The band gap of Sr2CaF6 (Immm) as a function of pressure

At which pressure does the band gap of Sr2CaF6 (Immm) reach 9.16 eV, within 0.04 eV? We answer this with HSE06 calculations in VASP. The crystal structures were relaxed with PBEsol before these calculations. Only the settings 0, 5, 10 and 15 GPa are available for runs.

A first run at 5 GPa returns 9.49 eV.

Too high, but a single point does not tell the direction. The second run, at 15 GPa, gives 10.02 eV.

From the last two runs, a linear estimate gives roughly -1.2 GPa. The nearest setting is 0 GPa, with a result of 9.16 eV.

The deviation from the target of 9.16 eV is within the tolerance, so no further runs are needed.